This section asks one question. What biaxial strain in the (11-20) plane gives GaMo2C (P6_3/mmc) a density of 8.827 g/cm³, within 0.010 g/cm³? Runs with PBEsol in VASP settle it. The available settings are -3.6, -2.4, -1.2 and 0 %. No others can be used.

First, a run at 0 %. It gives 8.713 g/cm³.

The value so far is too low. It is known that stretching a crystal usually lowers its density. The next run therefore used -1.2 % and gave 8.826 g/cm³.

This is close enough to the target of 8.827 g/cm³. The search stops here.